This section looks for a mean nearest-neighbour distance of 2.4062 Å, within 0.0020 Å, among 12 crystals that contain germanium. We compute the mean nearest-neighbour distance of each candidate separately, with Tersoff in LAMMPS.

The known mean atomic mass of the candidates is as follows.

```
candidate,mean atomic mass (u)
Si3Ge (P-4m2),39.2
Si3Ge7 (R3m),59.3
SiGe (P-3m1),50.4
SiGe (Imm2),50.4
Si11Ge (Cm),31.8
Si9Ge5 (Cm),44.0
SiGe3 (Cm),61.5
Si2Ge (Imma),42.9
Si2Ge (Imm2),42.9
SiGe (Pm),50.4
SiGe (Pnma),50.4
Si9Ge (Imm2),32.5
```

Earlier work on crystals that contain germanium shows a trend. A higher mean atomic mass mostly comes with a larger mean nearest-neighbour distance. The next candidate is chosen with this in mind.

The first candidate is Si9Ge5. Its mean nearest-neighbour distance comes out at 2.3719 Å. This lies below the target. We therefore try SiGe3, whose mean atomic mass is higher, at 61.5 u. Its result is 2.4051 Å. This is the crystal that was sought.